The task was to determine at which share of Cd replaced by Mg Cd3Se2S (Cmc2_1) has a band gap of 2.92 eV to within 0.20 eV. I answered it with GLLB-SC runs in GPAW 26.7.0. Structural relaxation was done separately, with r2SCAN, before these runs. The available settings are limited to 0, 33.3, 66.7, 83.3 and 100 %, and I have no runs at any other value.

I began with a run at 83.3 %, which gave 4.55 eV.

With the value too high and only one run done, I chose 66.7 % as a probe. It gave 4.00 eV.

From a straight line through the last two runs I expected the target near 34 %. The run at 33.3 %, the nearest setting, gave 2.88 eV.

At 33.3 % I obtained 2.88 eV, which meets the target. In total I needed three runs.